# Searching crystals that contain indium for a given effective electron mass

To find a crystal with an effective electron mass of 0.208 mₑ, within 0.020 mₑ, candidates from a set of 10 crystals that contain indium are calculated one by one. The calculations use optB86b-vdW in VASP. The crystal structures had been relaxed with r2SCAN before these calculations were made.

For each candidate, the band gap is already known from previous calculations. These values are listed below.

\begin{tabular}{lr}
\hline
candidate & band gap (eV) \\
\hline
ScInN2 (Cm) & 1.442 \\
AlIn3N4 (Pm) & 0.392 \\
Al3In2As3P2 (R3m) & 0.902 \\
ScZnInO4 (R3m) & 1.818 \\
ScIn3O6 (Cm) & 1.854 \\
Sc3Al2InN6 (Cm) & 1.263 \\
AlIn2As2P (Imm2) & 0.501 \\
In2TeS2 (I4\_1md) & 1.507 \\
InAgS2 (I-42d) & 0.358 \\
Sc3AlIn2N6 (Cm) & 1.402 \\
\hline
\end{tabular}

For crystals that contain indium, the band gap and the effective electron mass have mostly risen together in earlier results. Those with a larger band gap tend to have a larger effective electron mass, and this guides the choice.

1. For the first candidate, ScIn3O6, the calculation gives 0.254 mₑ.
2. Too high, so the next choice is ScZnInO4, whose band gap is smaller (1.818 eV). The result is 0.263 mₑ.
3. ScZnInO4 did not follow the rule of thumb: its result lies further from the target. The band gap is therefore not all that matters. The search goes on. To bring the result down, the search picks a crystal with a smaller band gap: In2TeS2 (1.507 eV). It gives 0.219 mₑ.

This crystal meets the target of 0.208 mₑ, which ends the search.